### Screening crystals of three elements by minimum direct gap

Which of 9 crystals of three elements has a minimum direct gap of 3.5 eV, within 0.1 eV? We calculate the minimum direct gap for one candidate at a time with LDA in GPAW 26.7.0. All crystal structures had been relaxed with PBEsol before these calculations. As a guide, here is the known mean atomic mass of every candidate.

```
candidate	structure	mean atomic mass (u)
Ca3AsN	Pnma	41.8
Y3Al5N8	Cm	32.1
Li2GeO3	Cmc2_1	22.4
Cu2Ag3Cl5	C2/m	62.8
AlGa2Sb3	Imm2	88.6
NbPO5	P4/nmm	29.1
ZnSn5O6	Cm	62.9
Sc2InN3	P-3m1	41.1
SiTeO4	Cmmm	36.6
```

In crystals of three elements, a higher mean atomic mass tends to come with a smaller minimum direct gap. Earlier results show this, and it steers the next pick.

We start with Ca3AsN, which gives 0.8 eV. The result falls short of the target, so a lower mean atomic mass is needed. Li2GeO3 has 22.4 u and gives 3.8 eV. A straight line through the last two results puts the target at a mean atomic mass of about 24.3 u. The closest remaining candidate is NbPO5, at 29.1 u. It gives 3.5 eV. The target was 3.5 eV, and this crystal meets it. We stop after three runs.